Among 13 crystals that contain niobium, which one reaches a volume per atom of 16.2 Å³, within 0.2 Å³? We calculate the volume per atom with PBE in VASP, candidate by candidate. The mean atomic mass is available for all candidates:

```
candidate,mean atomic mass (u)
Ta2NbC3 (P-6m2),82
NbWMo2 (P2/m),117
Ta2NbVC2N2 (P3m1),70
TaNbP2 (P4/mmm),84
HfNb7C2N6 (Pmm2),59
TaNbGaCo3 (P-6m2),87
Nb6Mn8Be15 (Fm-3m),39
TaNbSi2 (P4/mmm),83
Ta5NbC2N4 (Imm2),90
ScNbO4 (P2_1),34
K2NbVO6 (Fm-3m),32
Nb3GaFe8 (P3m1),66
TiTa2NbC4 (P2/m),69
```

We know something from earlier results. In crystals that contain niobium, the volume per atom is mostly larger when the mean atomic mass is higher. The search uses this.

The first candidate is Nb3GaFe8. Its volume per atom comes out as 12.9 Å³. The result is too low. Ta5NbC2N4 has a higher mean atomic mass, namely 90 u. It comes out at 11.8 Å³. This goes against the rule of thumb: Ta5NbC2N4 lies further from the target. The mean atomic mass alone does not decide the outcome. We go on. We are below the target. We pick a crystal with a higher mean atomic mass. That is NbWMo2, with 117 u, and it gives 16.4 Å³. The target was 16.2 Å³. This crystal meets it, so the search stops here.